Goal: find one of 14 crystals of space group Cmcm with a volume per atom of 19.04 Å³, within 0.90 Å³. Candidates are calculated one by one with r2SCAN in VASP 6.6.1. Each candidate's mean atomic mass is already known. It is listed below.

```
candidate  mean atomic mass (u)
InCl                       75.1
NaNbO3                     32.8
NiC                        35.4
Al2In                      56.3
CoSO4                      25.8
Al3NiCuRu                  50.7
MgHf2O5                    57.7
K2TeOF4                    37.2
Na2PdAs2                   60.4
VGaO4                      30.8
NaV2O5                     25.6
MoC                        54.0
CsHgSe                    137.5
GaIn3Te4                  115.6
```

In earlier results for crystals of space group Cmcm, the mean atomic mass and the volume per atom mostly rise together. A higher mean atomic mass points to a larger volume per atom. This guides the search.

The first candidate is InCl. Its volume per atom comes out as 29.41 Å³. Too high. We pick a candidate with a lower mean atomic mass, VGaO4 (30.8 u). The result is 11.52 Å³. The last two results give a linear estimate: a mean atomic mass of about 49.4 u. Of the candidates left, Al3NiCuRu is closest, at 50.7 u. It gives 12.91 Å³. Below the target, so we move to a higher mean atomic mass. MgHf2O5 has 57.7 u and gives 13.09 Å³. Too low. We pick a candidate with a higher mean atomic mass, Na2PdAs2 (60.4 u). The result is 22.68 Å³. No crystal was found. The mean atomic mass of the wanted crystal is expected to lie between 57.7 u and 60.4 u, given the results and the rule that guided the search. None of the remaining candidates falls there. The nearest value came from Na2PdAs2: 22.68 Å³. The search used five runs in total.